Among 15 crystals that contain magnesium, we are looking for a band gap of 1.040 eV, within 0.100 eV, calculating one candidate after another with AM05 in Quantum ESPRESSO. The crystal structures were relaxed beforehand with PBE. The table gives the known mean atomic mass of each candidate.

```
candidate,mean atomic mass (u)
MgZn2CdS4 (P3m1),49.5
Ba3Mg2Hf3Bi10 (Amm2),171.4
MgCu3 (Cmmm),53.7
MgPd3 (Cmmm),85.9
Mg3ZnO4 (Pm-3m),25.3
MgZn2CdTe4 (P3m1),97.2
MgSnC2N4 (C2/m),27.9
MgAg3 (Cmmm),87.0
BaMg2P2 (P-3m1),49.6
MgPbC2N4 (C2/m),38.9
MgSiN2 (R3m),20.1
Ba3Mg2Hf3As10 (Amm2),97.0
Mg2SeS (P-4m2),39.9
MgO (rock salt),20.2
Mg2ZnPbTe4 (R3m),103.9
```

Earlier results for crystals that contain magnesium show that those with a higher mean atomic mass mostly have a smaller band gap. We use this to guide the choice.

First up is Mg3ZnO4, with a band gap of 2.030 eV. That is too high, so we moved to a crystal with a higher mean atomic mass: MgCu3, at 53.7 u. It gives 0.000 eV. A linear estimate from the last two results points to a mean atomic mass near 39.2 u. The nearest remaining candidate is MgPbC2N4 (38.9 u), which gives 0.971 eV. So this is the crystal we were looking for, and the search ends after three runs.